Calculations with PBEsol in Quantum ESPRESSO serve to find the strain along [0001] under uniaxial stress at which the mean nearest-neighbour distance of ZrSiC2 (R3m) equals 1.9795 Å within 0.0008 Å. Runs could be performed at 0, +0.75, +1.5 and +2.25 % and at no other settings.

The first run, at +2.25 %, gives 1.9843 Å. Since stretching a crystal usually moves its atoms apart and the present value is too high, +1.5 % is the natural next setting. It yields 1.9790 Å. This falls within the tolerance, which concludes the search.